**Biaxial strain in the (001) plane as a control parameter for the band gap of ScAlN2 (P4/mmm)**

The question addressed here is at which biaxial strain in the (001) plane the band gap of ScAlN2 (P4/mmm) reaches 1.215 eV, within 0.002 eV. It is answered by rSCAN calculations in Quantum ESPRESSO 7.5. The calculations were performed on structures relaxed beforehand with PBE. The set of settings at which runs are possible is limited to -2, -1, 0, +1 and +2 %.

The initial run is made at +1 % and yields 1.210 eV.

The first result lies below the target, but the direction in which to proceed cannot be inferred from one run. At +2 %, the value is 1.216 eV.

With this result inside the tolerance, the search ends.